Calculations with PET-MAD-S 1.6 in UPET were used to determine at which pressure the lattice parameter a of Hf2WMo3N6 (P3m1) came to 2.9149 Å, within 0.0010 Å. Only the settings 0, 2, 4 and 6 GPa were available for the runs.

The first run, at 0 GPa, gave 2.9313 Å.

The value so far was too high. Since pressure usually shortens the lattice parameters, the next run used 4 GPa, which gave 2.9149 Å.

This met the target within the tolerance, which concluded the search.